The aim is to find, among 12 crystals of space group P-6, one with an elastic constant C11 of 512 GPa, to within 10 GPa. The elastic constant C11 is calculated with PBEsol in the unnamed plane-wave code, one candidate at a time.

Earlier calculations supply the volume per atom for the candidates, tabulated here.

| candidate | volume per atom (Å³) |
|---|---|
| TaVMoP3 | 14.2 |
| TaMoN2 | 10.9 |
| ZrTaVN3 | 10.8 |
| HfTaVN3 | 10.8 |
| TaNbVN3 | 10.5 |
| Ta2NbN3 | 11.2 |
| TaNbMoP3 | 15.0 |
| TaNbC2 | 11.9 |
| TaNbN2 | 11.2 |
| Pt6SiGe2 | 15.0 |
| Ge3Sn3N8 | 14.2 |
| Ta2WN3 | 11.0 |

For crystals of space group P-6, earlier data link a larger volume per atom to a lower elastic constant C11 in most cases, and this steers the selection.

The first candidate is Ge3Sn3N8, with an elastic constant C11 of 158 GPa. That is too low. The next candidate has a smaller volume per atom: ZrTaVN3 (10.8 Å³), which gives 477 GPa. Below target. Next is TaNbVN3, whose volume per atom is smaller, at 10.5 Å³. It returns 517 GPa. Close enough to 512 GPa, so this crystal is the one looked for.